## Search over strain along [1-100] under uniaxial stress for a wanted transverse strain of Al2Ga3InP6 (R3)

It was to be found at which strain along [1-100] under uniaxial stress the transverse strain of Al2Ga3InP6 (R3) comes to 0.128 %, within 0.020 %. For this, calculations were run with PET-MAD-S 1.6+D3(BJ) in UPET 0.3.1. The answer has to be looked for among -1, -0.5, +0.5 and +1 %, since runs are possible at these settings only.

First, a run at +0.5 % was made, giving -0.117 %. Because the result so far was too low and a crystal that is stretched in one direction usually shrinks across it, -1 % was chosen next. It gave 0.236 %. From a straight line through the last two runs, the target is expected at about -0.54 %. The closest available setting is -0.5 %, and it gave 0.119 %. This agrees with the target of 0.128 % within the tolerance. In total, three runs were made.